**Finding the biaxial strain in the (001) plane at which Ca2RuO4 (Cmce) reaches a given in-plane stress**

Using PET-OMat-S in UPET, we search for the biaxial strain in the (001) plane at which the in-plane stress of Ca2RuO4 (Cmce) lies within 0.4 GPa of 3.7 GPa. In this exercise the calculations can be carried out only at the settings -2, -1, +1 and +2 %, so the answer must be chosen from among these values.

The first run, at -1 %, gives -2.0 GPa. So far the value is too low. Since more stretching needs more tensile stress, the next setting should lie on the side that corrects this, and we therefore try +1 %, which gives 1.9 GPa.

From a linear estimate through the last two runs, the target should lie near +1.9 %. The closest setting on offer is +2 %, which gives 3.6 GPa. Since this is close enough to the target of 3.7 GPa, no further runs are needed.